This experiment determines, with G0W0@PBE in VASP 6.6.1, the pressure at which Cd2TeSe (P3m1) has a minimum direct gap within 0.01 eV of 1.01 eV. The crystal structures had been relaxed beforehand with LDA. The available settings are limited to 0, 2, 4 and 8 GPa, and each run uses one of these.

First setting: 8 GPa. Result: 1.08 eV. The first run used an end setting of the range and its result was too high, so only settings on one side remain. The next is 4 GPa, which gives 1.01 eV. The result agrees with the target of 1.01 eV to within the tolerance, so the search is complete after two runs.